Searching films that contain niobium for a target density of states near the Fermi level

We want a crystal with a density of states near the Fermi level of 0.95 states/eV per atom, give or take 0.03 states/eV per atom, from a set of 12 films that contain niobium. Each candidate gets its own PBEsol calculation in VASP.

Here is the mean nearest-neighbour distance of each candidate, from earlier calculations.

```
candidate         crystal structure                    film  mean nearest-neighbour distance (Å)
TaNb2CN2(001)                  Immm                   4.7 Å                               2.1318
NbSi2B(11-20)                   R3m                   6.2 Å                               2.1096
NbAl2Ru(100)                  I-4m2                   5.9 Å                               2.6329
TiNbGe4(110)                   F222                   6.5 Å                               2.5242
TaNbP2(11-20)                 P-6m2                   4.9 Å                               2.4845
NbWMoSi6(100)                  Fmm2                   9.1 Å                               2.5581
Ta2NbN3(010)                   Amm2                   8.8 Å                               2.1433
Ta2NbC3(100)                   C2/m                  13.3 Å                               2.1656
Ti3Nb3S2O10(100)                  –  10 Å, S at the surface                               2.0046
NbW2Mo(010)                    Cmm2                   6.7 Å                               2.6986
NbMo2(10-10)                  P-3m1                  15.5 Å                               2.6445
TiNbN2(10-10)                 P-3m1                   5.0 Å                               2.0415
```

We can use a trend seen before in films that contain niobium: a larger mean nearest-neighbour distance mostly comes with a higher density of states near the Fermi level. It points to the next candidate.

1. The first candidate is Ta2NbN3(010). Its density of states near the Fermi level comes out at 0.51 states/eV per atom.
2. Since the result is too low, we turn to NbW2Mo(010), which has a larger mean nearest-neighbour distance (2.6986 Å). It gives 0.96 states/eV per atom.

That matches 0.95 states/eV per atom within the tolerance, so this is our crystal.